Among 15 crystals of three elements, we seek one with a minimum direct gap of 0.8 eV within 0.1 eV. The minimum direct gap is calculated for one candidate at a time with rMS-RPBEl in VASP. The mean atomic mass of each candidate, already known, is listed below.

\begin{tabular}{lr}
\hline
candidate & mean atomic mass (u) \\
\hline
Ga2BP3 (Imm2) & 40.5 \\
HfGeO4 (Cmmm) & 52.5 \\
CdSiAs2 (I-42d) & 72.6 \\
BaSnO3 (cubic perovskite) & 60.8 \\
In2BP3 (Imm2) & 55.6 \\
GaAgO2 (R-3m) & 52.4 \\
AlBN2 (P3m1) & 16.5 \\
Ba2SiO4 (I4/mmm) & 52.4 \\
MgSb2O6 (C2/m) & 40.4 \\
MgGeO3 (Cmcm) & 29.0 \\
MgZnS2 (P3m1) & 38.5 \\
AgInTe2 (I-42d) & 119.5 \\
MgBi2O6 (C2/m) & 59.8 \\
PbTiO3 (P4mm) & 60.6 \\
Ga2AsP (P-4m2) & 61.3 \\
\hline
\end{tabular}

The choice of the next candidate is informed by earlier results for crystals of three elements, in which the minimum direct gap tends to be smaller where the mean atomic mass is higher. The first candidate is Ga2AsP, with a calculated minimum direct gap of 1.2 eV. With the result too high, CdSiAs2 is selected for its higher mean atomic mass (72.6 u). Its calculated value is 0.9 eV. This crystal is therefore the one sought, and the search ends after two runs.